For Sc2InN3 (P-3m1), the biaxial strain in the (0001) plane required to bring the in-plane stress to 5.3 GPa, within 1.0 GPa, was established by a series of PBE calculations with GPAW 26.7.0. The search is limited to the values -2.4, -1.2, +1.2 and +2.4 %, at which calculations can be performed.

A value of -11.6 GPa resulted from the initial run at -2.4 %. The value obtained so far was too low. Since more stretching needs more tensile stress, the search moved to +1.2 %, which gave 5.0 GPa. The condition is fulfilled at +1.2 %, where 5.0 GPa was found. In total, two runs were required.